The task: among 14 crystals of two elements, find a crystal with a band gap of 2.12 eV, within 0.30 eV. VASP 6.6.1 with B3PW91 calculates one candidate after another. Before these calculations, the crystal structures were relaxed with r2SCAN.

We start from the mean atomic mass of each candidate, which the table gives:

| candidate | mean atomic mass (u) |
|---|---|
| CaCl2 (Pnnm) | 37.0 |
| Ga2O3 (C2/m) | 37.5 |
| BAs (R-3m) | 42.9 |
| TiO2 (Pbca) | 26.6 |
| ZnS (P6_3mc) | 48.7 |
| InN (wurtzite) | 64.4 |
| BP (R-3m) | 20.9 |
| CaF2 (Pnnm) | 26.0 |
| CaF2 (fluorite) | 26.0 |
| InAs (wurtzite) | 94.9 |
| CaF2 (rutile) | 26.0 |
| CaCl2 (Pbcn) | 37.0 |
| Ga2Se3 (Imm2) | 75.3 |
| CaCl2 (rutile) | 37.0 |

The choice follows a trend from earlier results for crystals of two elements: those with a higher mean atomic mass mostly have a smaller band gap. Starting with CaF2 (Pnnm), we find a band gap of 9.31 eV. The result lies above the target. We therefore turn to Ga2Se3, whose mean atomic mass of 75.3 u is higher, and obtain 1.88 eV. This crystal is therefore the one the search looks for.